Runs with PBEsol in Quantum ESPRESSO are used to locate the thickness of a film with (010) faces at which the electron affinity of ZnCd3Te4 (Cm) equals 3.2 eV, within 0.1 eV. Only the following settings are open for runs: 4.5, 6.8, 9 and 11.3 Å.

At 9 Å the first run gives 3.6 eV. Too high. One run does not show which way to go, so a second run at 6.8 Å: 3.5 eV.

Still short of the target. Next run further on, at 4.5 Å: 3.2 eV. The target was 3.2 eV, and this result is within tolerance. Done.